Goal: find which of 10 crystals that contain silicon has a mean nearest-neighbour distance of 2.551 Å, within 0.030 Å. We calculate the mean nearest-neighbour distance one candidate at a time with MACE-MPA-0 in MACE 0.3.16.

The candidates with their known mean atomic mass:

```
candidate              mean atomic mass (u)
HfSiO4 (Pmmm)                            45
NiPd2PtSi4 (Pm)                          72
ZrCd2SiO6 (Fm-3m)                        44
La3Si2N3O4 (Immm)                        48
Si10GePb (Cm)                            47
SiSn3O8 (P3m1)                           43
HfNiSi (half-Heusler)                    88
Si2GeSnSe8 (Pmmm)                        73
Ta2MoSi6 (C222)                          70
SiGe2SnO8 (C2)                           35
```

For crystals that contain silicon, past results show mean atomic mass and mean nearest-neighbour distance mostly rising together: a higher mean atomic mass, a larger mean nearest-neighbour distance. That steers the search.

Starting with SiGe2SnO8: 1.726 Å. Below target. Next is Si2GeSnSe8, with a higher mean atomic mass (73 u). Result: 2.525 Å. So this crystal is the one the search was after. Done after two runs.